Search among crystals of two elements for a chosen density

Which of 12 crystals of two elements has a density of 6.21 g/cm³, within 0.40 g/cm³? The density is calculated for one candidate at a time with r2SCAN in VASP.

Known values of mean atomic mass for the candidates:

| candidate | mean atomic mass (u) |
|---|---|
| CoS2 (Pa-3) | 41.0 |
| Zn2C (P4_2/mnm) | 47.6 |
| Nb15Al (Pm-3m) | 88.8 |
| Nb2O5 (P2/m) | 38.0 |
| Hf8N5 (P-4m2) | 115.2 |
| FeB (Cmcm) | 33.3 |
| CaSi (Cmcm) | 34.1 |
| Ta3Au (Pm-3n) | 185.0 |
| RuP4 (P2_1/c) | 45.0 |
| Cr6C5 (C2/m) | 33.8 |
| NiAs2 (Pa-3) | 69.5 |
| MgF2 (fluorite) | 20.8 |

For crystals of two elements, the mean atomic mass and the density mostly rise together. Earlier results show this. The choice of the next candidate follows it.

Hf8N5 is calculated first. It gives 13.53 g/cm³. The result is above the target. The next candidate should have a lower mean atomic mass. CaSi, at 34.1 u, gives 2.38 g/cm³. Linear estimate from the last two results: mean atomic mass of about 62.0 u. Nearest remaining candidate: NiAs2, at 69.5 u. Result: 7.30 g/cm³. A straight line through the last two results puts the target at a mean atomic mass of about 61.7 u. Of the candidates left, Zn2C comes nearest, with 47.6 u. It gives 6.34 g/cm³. This is within tolerance. The search ends with Zn2C, at 6.34 g/cm³, after four runs.